# Reaching a target mean nearest-neighbour distance in Zr4CoAu (I422) by adjusting the shear strain between [100] and [001]

This section asks what shear strain between [100] and [001] brings the mean nearest-neighbour distance of Zr4CoAu (I422) to 2.7745 Å. A tolerance of 0.0010 Å applies, and the calculations use PET-MAD-S 1.6 in UPET. Runs can be carried out at 0, +1.2, +2.4 and +3.6 %, and at no other setting.

A first run at +3.6 % gives 2.7590 Å. The first run used an extreme setting, and its value was too low. Only settings on one side therefore remain. The next run uses +1.2 %. It gives 2.7746 Å. This result is within the tolerance. No further run is needed. The exact target of 2.7745 Å would correspond to about +1.22 %, by interpolation between the runs.